The share of S replaced by Te at which Zn4CdSe2S3 (R3m) reaches a target band gap

Runs with LDA in GPAW 26.7.0 are used to find the share of S replaced by Te at which Zn4CdSe2S3 (R3m) has a band gap of 1.039 eV, to within 0.070 eV. Calculations are available only at the following settings: 0, 16.7, 50 and 83.3 %.

The first setting tried is 0 %, and the value there is 1.247 eV.

The search proceeds to 16.7 % and obtains 0.888 eV. This follows from the first run, made at the edge of the range, having returned too high a value, which left only one side to explore.

Here the search finishes with no setting inside the tolerance. The results for 0 % and 16.7 %, which sit next to each other among the available settings, bracket the target of 1.039 eV. The nearest result is that of 16.7 %, 0.888 eV, and a linear estimate puts the target at about 10 %.